### Screening crystals that contain lead for a target elastic constant C13

Among 15 crystals that contain lead, we search for one with an elastic constant C13 of 44.2 GPa, within 4.0 GPa. Candidates are calculated one at a time with MACE-MPA-0 in MACE. Earlier calculations provide the mean nearest-neighbour distances below for the candidates.

| candidate | mean nearest-neighbour distance (Å) |
|---|---|
| CuPbS2 (P4/mmm) | 2.71 |
| SnPbCl4 (R-3m) | 3.03 |
| Pb6Te5Se (P-3m1) | 3.24 |
| Si5PbC6 (P3m1) | 1.93 |
| CaSn2PbO6 (P4/mmm) | 2.20 |
| Ru2Pb2O5 (P4/mmm) | 2.16 |
| RbPb2AsBr2 (P-6m2) | 3.24 |
| ZnPb3Se4 (R-3m) | 2.97 |
| VPbB2O6 (R-3) | 1.56 |
| Ti2SnPbO6 (P4/mmm) | 2.14 |
| MgSnPbTe3 (P3m1) | 3.12 |
| BePbS2 (R-3m) | 2.56 |
| Li4CdRh2Pb (R3m) | 2.72 |
| SnPb4Se5 (I4/mmm) | 3.07 |
| CsPbI2Cl (P4/mmm) | 3.29 |

In crystals that contain lead, earlier results link a larger mean nearest-neighbour distance mostly to a lower elastic constant C13. This trend guides which candidate comes next.

1. The search begins with Pb6Te5Se, at 30.3 GPa.
2. To raise the result, SnPbCl4 is chosen for its smaller mean nearest-neighbour distance of 3.03 Å. It gives 35.1 GPa.
3. A straight line through the last two points meets the target at a mean nearest-neighbour distance of about 2.63 Å, so BePbS2 (2.56 Å) is next. It gives 46.0 GPa.

The result meets the target of 44.2 GPa within tolerance, and the search ends with this crystal after three runs.